I have 10 crystals that contain oxygen to choose from and want one with a longitudinal speed of sound of 7.45 km/s, within 0.10 km/s. The longitudinal speed of sound is calculated with rigid-ion Morse in LAMMPS, candidate by candidate.

As a guide, here is the known mean atomic mass of each candidate.

```
candidate,mean atomic mass (u)
MgScZnAl3O8 (R3m),24.5
MgO (rock salt),20.2
BaSrZrO4 (Cmcm),54.3
Zr2SiGeO8 (I-4m2),34.3
MgSc4ZnO8 (F-43m),28.4
TiSiO4 (I-4),23.3
ZrO2 (I4_1/amd),41.1
MgCoO2 (P3m1),28.8
SnSiO4 (F-43m),35.1
MgO (zinc blende),20.2
```

Within crystals that contain oxygen, the earlier data show that a higher mean atomic mass usually means a lower longitudinal speed of sound. This guides which crystal I look at next. My first calculation is for MgO (rock salt), and it gives 9.29 km/s. Since the value is too high, I choose a crystal with a higher mean atomic mass, namely SnSiO4 at 35.1 u. Its result is 7.05 km/s. From the last two results, a straight line suggests a mean atomic mass near 32.4 u. I take Zr2SiGeO8, the nearest of those left at 34.3 u, and obtain 8.65 km/s. After three runs, I end the search here. Going by the results so far and the rule I used to choose candidates, the crystal I am looking for should have a mean atomic mass between 34.3 u and 35.1 u. None of the crystals I have not yet tried falls in that range. The closest I came was SnSiO4, with 7.05 km/s.